Runs with PBEsol in Quantum ESPRESSO are used to find the pressure at which PbTe (rock salt) reaches a lattice parameter a of 6.351 Å. A deviation of up to 0.004 Å is accepted. Calculations are available only at 0, 0.5, 1, 1.5 and 2 GPa.

The search starts at 0 GPa. The result is 6.435 Å.
A result that is too high calls for a change of setting. The change is chosen because pressure usually shortens the lattice parameters. 0.5 GPa is taken next. It yields 6.412 Å.
By a straight line through the last two results, the target lies at about 1.83 GPa. Of the available settings, 2 GPa is nearest. It yields 6.349 Å.
This value is close enough to the target. The search is complete.